The task is to find the strain along [100] under uniaxial stress at which Cu2Ag2SO (Cmm2) has a volume per atom of 19.115 Å³, to within 0.007 Å³. The calculations use PBE in VASP 6.6.1. The data set covers the settings -3, -2, -1 and 0 % and no others.

Run one is made at 0 %. It gives 19.130 Å³. Because stretching a crystal usually gives it more volume, a result that is too high tells us which side to search on. The next run uses -1 % and gives 19.096 Å³. For this case no setting is good enough. The target of 19.115 Å³ lies between the results for -1 % and 0 %, neighbours in the list of settings, and both miss it by more than the tolerance. 0 % comes closest, at 19.130 Å³, and a straight line through the two results meets the target at about -0.4 %.